Which of 11 crystals of space group P-4m2 has a band gap of 1.03 eV, within 0.10 eV? The band gap is calculated for one candidate at a time, with SCAN in VASP 6.6.1. The geometries entering these calculations come from an earlier relaxation with r2SCAN. Each candidate's mean atomic mass is available beforehand and is shown in the table.

| candidate | mean atomic mass (u) |
|---|---|
| CdZnS2 | 60.5 |
| Ga3AuAs2Se2 | 89.2 |
| GaIn5N6 | 60.7 |
| GaIn5P6 | 69.1 |
| Hf3SnO8 | 65.2 |
| ZrHf3O8 | 62.9 |
| Ca3Hf3Si2C2 | 73.6 |
| NiPd2MoGe2 | 85.5 |
| ZnPbS2 | 84.2 |
| ZrTiSe4 | 75.8 |
| In2SbAs | 106.6 |

In earlier results for crystals of space group P-4m2, the mean atomic mass and the band gap mostly move in opposite directions: a higher mean atomic mass goes with a smaller band gap. This is used to select the next candidate.

For CdZnS2, taken first, the result is 1.87 eV. The result exceeds the target. The next candidate therefore has a higher mean atomic mass: GaIn5P6 (69.1 u), which gives 1.00 eV. Since this is within the tolerance, this crystal is the one that was looked for.